I ran optB86b-vdW in VASP 6.6.1 to find the biaxial strain in the (0001) plane at which WMoSe2S2 (P-6m2) reaches a volume per atom of 19.919 Å³. The tolerance was 0.050 Å³. The settings available to me are 0, +1.2, +2.4 and +3.6 %, and nothing in between.

I started at +3.6 %. That gives 20.248 Å³. Right now the value is too high. Since stretching a crystal usually gives it more volume, I moved to +2.4 %. The value there is 19.896 Å³. This one is within the tolerance. The search is finished.